Using PBE in the unnamed code, I calculate the density of 10 crystals that contain iridium one by one until one comes to 7.465 g/cm³, within 0.300 g/cm³.

Below is the mean atomic mass of all candidates, known before the search.

| candidate | structure | mean atomic mass (u) |
|---|---|---|
| IrC3 | I4/mmm | 57.06 |
| GdIrF | P4/mmm | 122.82 |
| Ir3Sn | P-4m2 | 173.84 |
| IrRu2 | P6/mmm | 131.45 |
| Ir3Sn | P6_3/mmc | 173.84 |
| Be2Ir | P6/mmm | 70.08 |
| PtIr2 | P6/mmm | 193.17 |
| Ir2Ru | P6_3/mmc | 161.84 |
| IrRuSi3 | R-3m | 75.51 |
| PtIr2 | rutile | 193.17 |

Earlier results for crystals that contain iridium show that those with a higher mean atomic mass mostly have a higher density. I use this to choose the next candidate.

For PtIr2 (rutile), the first candidate, I get a density of 15.727 g/cm³.

Since the value is too high, I move to IrRuSi3, whose mean atomic mass is lower at 75.51 u. The result is 7.444 g/cm³.

This is the crystal I was after, which ends the search.